## Which biaxial strain in the (0001) plane gives GaInO3 (R-3) the wanted minimum direct gap

GLLB-SC calculations in GPAW 26.7.0 are used to find at which biaxial strain in the (0001) plane the minimum direct gap of GaInO3 (R-3) equals 3.88 eV, within 0.01 eV. All calculations start from structures relaxed with r2SCAN. Calculations can be carried out only at the following settings: -0.5, 0, +0.5 and +1 %.

At 0 %, the first run gives 3.84 eV. Since the value is too low and a single run gives no direction, a second run follows at +1 %, giving 3.74 eV.

Drawing a straight line through the last two results points to about −0.40 %. At −0.5 %, the nearest setting available, the result is 3.88 eV. This meets the target of 3.88 eV within the tolerance, and no further runs are needed after three runs.

Listed in the following table are all runs, in the order they were made.

```
strain (%)	minimum direct gap (eV)
0	3.84
1	3.74
-0.5	3.88
```